The aim of this part of the work was to locate the biaxial strain in the (001) plane for which the volume per atom of RbNaH2O2 (Pm) equals 17.42 Å³ within a tolerance of 0.04 Å³. The calculations were carried out with SevenNet-0 in SevenNet. Since runs are possible only at 0, +1, +2 and +3 %, the answer is restricted to these values.

The search started from 0 %, which gives a value of 17.16 Å³.
It is known that stretching a crystal usually gives it more volume. As the current result was too low, this pointed to +2 % as the next setting, and the run there gave 17.68 Å³.
The straight line defined by the last two results crosses the target at approximately +1.0 %, so the next run was made at +1 %, the nearest available setting. It yields 17.43 Å³.
This is close enough to the target of 17.42 Å³ to fall within the tolerance, which ended the search.